## Biaxial strain in the (001) plane as a handle on the density of PbZrO3 (Amm2)

Here's the question: at which biaxial strain in the (001) plane does the density of PbZrO3 (Amm2) reach 7.728 g/cm³, to within 0.009 g/cm³? We answer it with CHGNet 0.3.0+D3(BJ) calculations in the chgnet package. Before guessing, remember that the setting can only be -1.6, -0.8, 0, +0.8 and +1.6 %, because those are the runs we are able to do.

Our first run is at 0 %, and it returns 7.684 g/cm³.

Here is the reasoning. The value is too low, and stretching a crystal usually lowers its density. Following that, we pick -0.8 % and get 7.731 g/cm³.

Close enough to 7.728 g/cm³, and the search ends after two runs.